The target was a change in volume per atom of 2.030 %, within 0.200 %. The candidates were 11 chlorine-doped crystals. I calculated one at a time, with PBEsol in the unnamed code. From earlier calculations, the candidates have the following distances to the site's neighbours.

\begin{tabular}{lrrr}
\hline
candidate & crystal structure & defect & mean distance to neighbours (Å) \\
\hline
ThGeTe & I4/mmm & Cl-doped, cell of 30 atoms & 3.45 \\
SnO2 & P4\_2/mnm & Cl-doped, cell of 48 atoms & 2.44 \\
In3SbTe2 & Immm & Cl-doped, cell of 30 atoms & 3.12 \\
ZnGa2S4 & I-4 & Cl-doped, cell of 35 atoms & 2.51 \\
ReMoTe2S2 & Imm2 & Cl-doped, cell of 24 atoms & 2.37 \\
TiVRuC & P-3m1 & Cl-doped, cell of 32 atoms & 2.24 \\
Sr2RuO4 & I4/mmm & Cl-doped, cell of 35 atoms & 2.40 \\
ZrTe & WC type & Cl-doped, cell of 36 atoms & 2.83 \\
Se & P3\_121 & Cl-doped, −2.25\% biaxial strain in the (0001) plane, cell of 27 atoms & 2.59 \\
CaCuO2 & P4/mmm & Cl-doped, cell of 32 atoms & 2.11 \\
Si & Cmcm & Cl-doped, cell of 60 atoms & 2.84 \\
\hline
\end{tabular}

Earlier results help here. For chlorine-doped crystals, those with a larger distance to the site's neighbours mostly show a smaller change in volume per atom. So the distance to the site's neighbours guides the search. Cl-doped SnO2 came first, with a result of 3.163 %. The result was above the target. So I went to a larger distance to the site's neighbours and chose Cl-doped Se (2.59 Å). That gave 0.621 %. A linear estimate from the last two results points to a distance to the site's neighbours near 2.51 Å. The closest remaining candidate is Cl-doped ZnGa2S4 (2.51 Å). The result was 1.992 %. This one fits, so I stopped here.